This brief records a search for the biaxial strain in the (001) plane that brings the density of Fe3Ni8Pt (Pmmm) to 10.712 g/cm³, to within 0.030 g/cm³, using PBEsol as implemented in VASP 6.6.1. Calculations are available only at the following settings: -3, -1.5, 0, +1.5 and +3 %.

The search begins at +3 %, which gives 10.195 g/cm³. At this stage the result is too low. It is known that stretching a crystal usually lowers its density. The search therefore moves to +1.5 %, where the value is 10.302 g/cm³. The straight line through the previous two results meets the target at about −4.2 %. Taking the nearest available setting, −3 %, the value obtained is 10.709 g/cm³. With this result inside the tolerance, the search stops.